To find a crystal with a bulk modulus of 61.0 GPa, within 1.0 GPa, candidates from a set of 10 crystals of space group R3 that contain sulfur are calculated one by one. The calculations use MACE-MPA-0 in MACE 0.3.16. The following table collects the formation energy of the candidates, as found in earlier calculations.

```
candidate  formation energy (eV/atom)
ScAl2GaS6                     −1.0614
Pd4Te3S5                      −0.2192
Sc2AlGaS6                     −1.2768
AlGa3S6                       −0.6072
Sc2AlInS6                     −1.2969
Al3InS6                       −0.8658
InSnPS6                       −0.1638
Pd4Se5S3                      −0.2327
LiCuBi2S6                     −0.1882
ScAl2InS6                     −1.0723
```

Within crystals of space group R3 that contain sulfur, previous results show an opposite trend between the two properties: as the formation energy increases, the bulk modulus mostly decreases. The next candidate is chosen with this in mind.

1. For the first candidate, InSnPS6, the calculation gives 49.0 GPa.
2. The last result is too low, so a crystal with a lower formation energy is next: AlGa3S6, whose formation energy is −0.6072 eV/atom. It gives 88.1 GPa.
3. A linear estimate from the last two results places the target near a formation energy of −0.2999 eV/atom. The closest remaining candidate is Pd4Se5S3, at −0.2327 eV/atom. It gives 69.9 GPa.
4. Too high, so the next choice is LiCuBi2S6, whose formation energy is higher (−0.1882 eV/atom). The result is 57.2 GPa.
5. That is below the target. The next candidate therefore has a lower formation energy: Pd4Te3S5, at −0.2192 eV/atom, which gives 60.7 GPa.

With this result the search is complete. It took five runs in total.